**MgO (rock salt): adjusting the share of Mg replaced by Zn to obtain a set electronic permittivity**

For MgO (rock salt), the share of Mg replaced by Zn was varied to bring the electronic permittivity to 3.7, within 0.1. Each run was a PBE calculation in VASP. The only settings at which runs could be carried out were 0, 25, 50, 75 and 100 %.

The first setting tried was 0 %, and the result was 3.2.
With the first result too low at the outermost setting, only one direction was left to search. I then ran 50 %, and it gave 4.3.
From a straight line through the two most recent runs, the target lay at about 23 %. The next run was made at 25 %, the nearest available setting, and gave 3.7.
As this was close enough to 3.7, the search was finished.